PBEsol calculations in the unnamed plane-wave code locate the strain along [1-100] under uniaxial stress that gives ZnSnO3 (R3c) a density of 6.806 g/cm³, within 0.005 g/cm³. We can run calculations only at 0, +1.5, +3 and +4.5 %.

Starting at 0 %, the result is 6.841 g/cm³. The current result is too high, and stretching a crystal usually lowers its density. The search therefore tries +3 % next and obtains 6.774 g/cm³.

The linear estimate from the last two runs puts the target near +1.6 %. We run the closest setting, +1.5 %, and get 6.807 g/cm³. That result meets the tolerance, and the search ends after three runs.